**Finding the biaxial strain in the (0001) plane that gives GaIn3S6 (R3) a target band gap**

I wanted to find the biaxial strain in the (0001) plane at which GaIn3S6 (R3) has a band gap of 0.971 eV, give or take 0.040 eV, and used HSEsol in VASP to get there. The crystal structures come from a prior r2SCAN relaxation. Runs are only possible at -3, -1.5, 0, +1.5 and +3 %, so I'll stick to those.

First I tried 0 %. That gives 1.239 eV. The value is above the target, and with a single point I can't tell the direction, so I tried -3 % next, which gives 1.381 eV. That step went the wrong way, so I tried +1.5 %, on the other side. It gives 1.080 eV. Linearly, the last two runs point to about +3.1 %. I used +3 %, the nearest available setting, which comes out at 0.880 eV. So the search ends without a match. The neighbours +1.5 % and +3 % straddle 0.971 eV, and neither is close enough. I would report +3 %, which gave 0.880 eV, and note that a linear estimate places the target near +2.3 %.